### Reaching a set transverse strain in Li2Al2SiGe3O12 (P1) by varying the strain along [100] under uniaxial stress

The question is which strain along [100] under uniaxial stress gives Li2Al2SiGe3O12 (P1) a transverse strain of 0.55 %, to within 0.05 %. I answered it with rigid-ion Morse calculations in LAMMPS. Runs are only available at -1.6, -0.8, +0.8 and +1.6 %.

Starting at +0.8 %: -0.27 %.

So far the result is too low. Because a crystal that is stretched in one direction usually shrinks across it, the setting moves to -1.6 %, which gives 0.53 %. That is close enough, so the search stops after two runs.